**Control of the volume per atom of CoPtO2 (R-3m) by pressure**

This search seeks the pressure at which the volume per atom of CoPtO2 (R-3m) equals 10.12 Å³ within 0.01 Å³, computed with r2SCAN in the unnamed code. Calculations are available only at 0, 1.5, 3 and 4.5 GPa.

We begin at 0 GPa and obtain 10.23 Å³.

With the value too high, the next step follows from physics: pressure lowers the volume per atom. Hence 3 GPa, giving 10.12 Å³. This is within tolerance, and the search ends.